The question here is which biaxial strain in the (110) plane brings the density of HfSi2SnO8 (I-4m2) to 6.014 g/cm³, within 0.007 g/cm³. I ran MACE-MPA-0 in MACE 0.3.16 to find it. The available runs cover 0, +1, +2 and +3 % and nothing in between.

The first run, at +2 %, gives 5.964 g/cm³. With the value too low, I used what is known from physics: stretching a crystal usually lowers its density. That pointed me to +1 %, and the run gave 6.013 g/cm³. This lies close enough to the target of 6.014 g/cm³, and I stopped after two runs.